The question addressed was at what biaxial strain in the (001) plane the strain normal to the plane of BAsO4 (I-4) would be -2.54 %, with a tolerance of 0.30 %. It was answered by a series of PBE+D3(BJ) calculations in CP2K 2026.2. Only the settings -3, -1.5, +1.5 and +3 % were accessible to the calculations.

A first calculation was carried out at -3 % and gave 2.69 %. The current value was too high, and because a crystal that is stretched in a plane usually gets thinner across it, the search turned to the side this implied. At -1.5 % the result was 1.32 %.

The last two results, joined by a straight line, pointed to roughly +2.7 %. Since +3 % was the nearest available setting, the run was made there, giving -2.67 %. The value was within the tolerance, so the search concluded after three runs.